## How I found the strain along [111] under uniaxial stress for a chosen mean nearest-neighbour distance in CeO2 (fluorite)

I searched for the strain along [111] under uniaxial stress at which the mean nearest-neighbour distance of CeO2 (fluorite) comes to 2.362 Å, with a tolerance of 0.001 Å, running PBE in GPAW 26.7.0. Runs are only possible at 0, +1.5, +3 and +4.5 %, so I'll stick to those.

I started at +3 % and got 2.356 Å.

The value is below the target, and with a single point I can't tell the direction, so I tried +4.5 % next, which gives 2.350 Å.

A linear estimate from the last two runs gives roughly +1.5 %, so the next run was at +1.5 %, the closest I can do, with 2.362 Å.

That is within the tolerance, so I stopped there.